For PtSeS (single layer), we are looking for the biaxial strain in its plane that gives a maximum zone-centre phonon frequency without LO shift of 261 cm⁻¹ within 1 cm⁻¹. Each run is a SevenNet-0 calculation in SevenNet. Runs are only possible at -0.8, 0, +0.8 and +1.6 %.

The first run, at 0 %, gives 267 cm⁻¹. That is too high, and one run doesn't tell us which way to go, so we tried +0.8 % next. It gives 264 cm⁻¹. Drawing a straight line through the last two results puts the target near +1.60 %. We ran the closest available setting, +1.6 %, and got 261 cm⁻¹. That result falls inside the tolerance, which completes the search.